### Finding the right mean nearest-neighbour distance among crystals that contain selenium

Which of these 13 crystals that contain selenium has a mean nearest-neighbour distance of 2.5858 Å, give or take 0.0200 Å? We work through them one by one with rev-vdW-DF2 runs in VASP. The candidates with their known mean atomic mass:

```
candidate	mean atomic mass (u)
HfSeS (P3m1)	97
CdSn3Se4 (C2/m)	98
VSe4 (C2/c)	73
ZnGeSeS (P-6m2)	62
Bi3SbTe4Se2 (Pm)	142
V2W2Te7Se (P3m1)	120
Sb4Te4SeS (Cm)	111
W2Sn2Te3Se5 (P3m1)	115
TaNb2MoSe8 (Pmm2)	91
Sn2H2Se (C2/m)	64
ZnPbSe2 (Cm)	108
GaIn3Se4 (P3m1)	91
FeSe (rock salt)	67
```

The choice is guided by earlier results for crystals that contain selenium, where a higher mean atomic mass mostly came with a larger mean nearest-neighbour distance.

First candidate: Sb4Te4SeS, with a mean nearest-neighbour distance of 2.9191 Å.

Too high, so we chose VSe4, with a lower mean atomic mass of 73 u. It gives 2.4187 Å.

Too low, so we chose TaNb2MoSe8, with a higher mean atomic mass of 91 u. It gives 2.5849 Å.

So this crystal is the one the search was after. Done after three runs.